At what strain along [100] under uniaxial stress does Nb2AsP (Cm) reach a volume per atom of 16.23 Å³, to within 0.02 Å³? I run PBEsol calculations in Quantum ESPRESSO to answer that. Keep in mind that the setup allows -4.5, -3, -1.5 and 0 % and nothing else.

My first run is at 0 %. It gives 16.36 Å³.

So far the value comes out too high. I choose −3 % next because stretching a crystal usually gives it more volume, and it gives 16.12 Å³.

A straight line through the last two runs reaches the target at about −1.6 %. The nearest setting available is −1.5 %, and it gives 16.24 Å³.

This lies within the tolerance, so I stop the search.